Our goal here is a density of 4.33 g/cm³ for AlN (rock salt), within 0.01 g/cm³. We vary the biaxial strain in the (001) plane and calculate each setting with PBEsol+D3(BJ) in GPAW. The settings we can actually compute are -3, -2, -1 and 0 %, and that is the full list.

Running first at -2 %, we get 4.28 g/cm³. Right now we are too low. Here the physics helps: stretching a crystal usually lowers its density. That points us to -3 %, which gives 4.34 g/cm³. That is within the tolerance, so we stop here after two runs.